## Search over biaxial strain in the (110) plane for a wanted mean nearest-neighbour distance of ZnCdTe2 (P-4m2)

It was to be found at which biaxial strain in the (110) plane the mean nearest-neighbour distance of ZnCdTe2 (P-4m2) comes to 2.702 Å, within 0.002 Å. For this, calculations were run with PBEsol in VASP. No runs can be made at settings other than -2.4, -1.2, 0, +1.2 and +2.4 %.

First, a run at 0 % was made, giving 2.685 Å. It is known that stretching a crystal usually moves its atoms apart. With the current value too low, the search was therefore moved to +2.4 %, where 2.701 Å was found. The target of 2.702 Å is met within the tolerance, so no further runs were needed.